For Zr3HfO8 (P-4m2), the aim was to find the biaxial strain in the (110) plane at which the density reaches 7.369 g/cm³, to within 0.010 g/cm³. The calculations were made with PBEsol in Quantum ESPRESSO. Please keep in mind that the runs are restricted to -0.8, 0, +0.8 and +1.6 %.

The first run, at 0 %, gave 7.272 g/cm³.

With the result too low, I relied on the fact that stretching a crystal usually lowers its density. That points towards −0.8 %, which gave 7.366 g/cm³. As this is within the tolerance, no further runs were needed. The search took two runs in total.